Finding the strain along [100] under uniaxial stress that gives GaAlP2 (P-4m2) a target volume per atom

I wanted to find the strain along [100] under uniaxial stress at which GaAlP2 (P-4m2) has a volume per atom of 21.041 Å³, give or take 0.020 Å³, and used PBE in the unnamed plane-wave code to get there. My runs are limited to -1.5, -0.75, 0, +0.75 and +1.5 %, with nothing in between.

I started at 0 % and got 20.886 Å³. At this point the value is too low. Since stretching a crystal usually gives it more volume, I moved to +1.5 %, which gave 21.055 Å³. That is within the tolerance, so I stopped there. I'd expect exactly 21.041 Å³ at around +1.376 %, interpolating between the runs.